# Screening crystals that contain germanium for a target basal-plane lattice thermal conductivity at 300 K

The aim is to find, among 13 crystals that contain germanium, one with a basal-plane lattice thermal conductivity at 300 K of 81 W/(m K), within 3 W/(m K). We calculate the basal-plane lattice thermal conductivity at 300 K for one candidate at a time with PET-OMAD-S in UPET.

Earlier calculations give the transverse speed of sound of each candidate, listed below.

```
candidate   structure  transverse speed of sound (km/s)
ZnGeAs2         I-42d                               2.6
CdGeAs2         I-42d                               2.2
Si7Ge5           P3m1                               3.5
MgAl2GeN4         I-4                               5.1
MgGa2GeN4         I-4                               4.2
ZrGeC2           P3m1                               3.0
SiGe2        I4_1/amd                               3.1
GeO2            I-42d                               2.4
Ge11Sn3           R3m                               2.3
Si4GeSn         I-4m2                               3.2
Si3Ge             R3m                               3.9
Ge11Pb3           R3m                               1.9
CdAg2GeSe4      I-42m                               1.6
```

In earlier results for crystals that contain germanium, the ones with a higher transverse speed of sound have mostly had a higher basal-plane lattice thermal conductivity at 300 K too. We use this to pick the next candidate. The first candidate is SiGe2, with a basal-plane lattice thermal conductivity at 300 K of 53 W/(m K). The result is below the target, so the next candidate should have a higher transverse speed of sound. MgGa2GeN4, with 4.2 km/s, comes out at 73 W/(m K). That is too low, so next comes a crystal with a higher transverse speed of sound: MgAl2GeN4, at 5.1 km/s. It gives 83 W/(m K). So this is the crystal we were looking for.